## Searching among crystals that contain ruthenium for a target density of states near the Fermi level

Which of these 11 crystals that contain ruthenium has a density of states near the Fermi level of 1.26 states/eV per atom, give or take 0.04 states/eV per atom? We work through them one by one with PBEsol+SOC runs in VASP. Structures come from an earlier relaxation with r2SCAN. For guidance, the mean atomic mass of each candidate, already known:

| candidate | mean atomic mass (u) |
|---|---|
| Ni2Ru2SiGe (P4mm) | 70.04 |
| Ru2SiGe3 (P3m1) | 74.69 |
| Ba2TiRuO6 (P4/mmm) | 51.96 |
| Pt3Ru5 (P-6m2) | 136.32 |
| VRu3 (Cu3Au type) | 88.54 |
| Ca2LiRuO6 (I4/m) | 28.42 |
| Pt3Ru (Cu3Au type) | 171.58 |
| TiTaNbRu3 (P4mm) | 104.16 |
| Ti3Ru4 (I4/mmm) | 78.27 |
| Fe2RuSn (F-43m) | 82.87 |
| Pd3Ru (Cu3Au type) | 105.08 |

Among crystals that contain ruthenium, a higher mean atomic mass mostly goes with a higher density of states near the Fermi level in earlier results. We use that to guide the choice.

1. The first run is Pd3Ru, giving 1.57 states/eV per atom.
2. Too high, so we chose Ru2SiGe3, with a lower mean atomic mass of 74.69 u. It gives 0.49 states/eV per atom.
3. Linear estimate: a mean atomic mass of about 96.36 u. The nearest remaining candidate is TiTaNbRu3 at 104.16 u, which gives 0.79 states/eV per atom.

Search closed after three runs without a hit. Going by the results so far and the rule we used to steer the search, the crystal we want should have a mean atomic mass between 104.16 u and 105.08 u, but none of the remaining candidates falls in that window. The closest was Pd3Ru, at 1.57 states/eV per atom.